The aim is the biaxial strain in the (11-20) plane at which LiHF2 (R-3m) has a volume per atom of 8.621 Å³, within 0.030 Å³. Runs with PBEsol in Quantum ESPRESSO are used to find it. Runs are available only at 0, +1.5, +3 and +4.5 %.

At 0 %, the first result is 8.466 Å³.

So far the value was too low. The next setting, +1.5 %, lies on the side indicated by the fact that stretching a crystal usually gives it more volume. Its result was 8.634 Å³. This meets the target of 8.621 Å³ within the tolerance, and the search stops after two runs.